My question here is simple: what strain along [001] under uniaxial stress brings the minimum direct gap of Bi4Te3Se2S (Pm) to 0.817 eV, give or take 0.005 eV? To find out, I ran r2SCAN+rVV10 calculations in VASP 6.6.1. The atomic positions and cells had been relaxed with PBE+D3(BJ) before I ran these calculations. Only the following settings could be computed: -3, -2, -1 and 0 %.

I began with -2 %, which gives 0.784 eV. Since the value is too low and one run cannot show the direction, I added a run at -3 %. It gives 0.756 eV. By a straight line through the last two points, the target should lie around -0.8 %. At -1 %, the nearest setting, the result is 0.816 eV. That result lies within the tolerance, so three runs were all it took.